A target change in volume per atom and where to find it among cadmium-doped crystals

Here 14 cadmium-doped crystals are checked one at a time for a change in volume per atom of 2.91 %, to within 0.10 %, using SevenNet-l3i5 in SevenNet.

From earlier calculations, we already know the distance to the site's neighbours of every candidate. The table lists them.

```
candidate  crystal structure                                                               defect  mean distance to neighbours (Å)
Si3N4                 P6_3/m                                           Cd-doped, cell of 42 atoms                           2.1032
CaAgP                  P-62m                                           Cd-doped, cell of 27 atoms                           3.0712
AlGa2Sb3                  Cm                                           Cd-doped, cell of 24 atoms                           2.8132
KLiTe                 P4/nmm  Cd-doped, +1.5% biaxial strain in the (001) plane, cell of 24 atoms                           2.9097
AlGaO3                    Cm                                           Cd-doped, cell of 30 atoms                           2.1018
MnB2                  P6/mmm                                           Cd-doped, cell of 24 atoms                           2.4717
Hf2Al3Cu                R-3m                                           Cd-doped, cell of 24 atoms                           2.6595
AuSn               NiAs type                                           Cd-doped, cell of 32 atoms                           2.9692
AlInO2              P6_3/mmc                                           Cd-doped, cell of 32 atoms                           2.4042
MgZnGe2O6                 R3                                           Cd-doped, cell of 40 atoms                           2.2764
ZnAl2O4               spinel                                           Cd-doped, cell of 56 atoms                           2.2298
HfO2                  P2_1/c                                           Cd-doped, cell of 24 atoms                           2.3147
Nb3Sn                  Pm-3n                                           Cd-doped, cell of 32 atoms                           3.0152
InAlN2                  P3m1                                           Cd-doped, cell of 32 atoms                           2.2439
```

In earlier results for cadmium-doped crystals, the change in volume per atom was mostly smaller where the distance to the site's neighbours was larger. This helps decide which candidate to try. Candidate one is Cd-doped AlGa2Sb3, which gives 1.61 %. The result is too low. We move to Cd-doped Hf2Al3Cu, whose distance to the site's neighbours is smaller at 2.6595 Å, and get 1.25 %. This time the distance to the site's neighbours misled, and the result for Cd-doped Hf2Al3Cu moved away from the target. The search goes on. Since the result is too low, we turn to Cd-doped HfO2, which has a smaller distance to the site's neighbours (2.3147 Å). It gives 2.87 %. This is the crystal we were looking for, so the search stops here.